Biaxial strain in the (110) plane as a control on the volume per atom of TiAu4 (I4/m)

At which biaxial strain in the (110) plane would the volume per atom of TiAu4 (I4/m) come to 16.752 Å³, within 0.020 Å³? We answered this with PBEsol runs in the unnamed plane-wave code. Runs were possible only at 0, +0.8, +1.6 and +2.4 %.

We started at 0 %, which gave 16.525 Å³.

So far the value had been too low. As stretching a crystal usually gives it more volume, the search continued at +1.6 %, where the result was 16.741 Å³. The value was within the tolerance, which ended the search.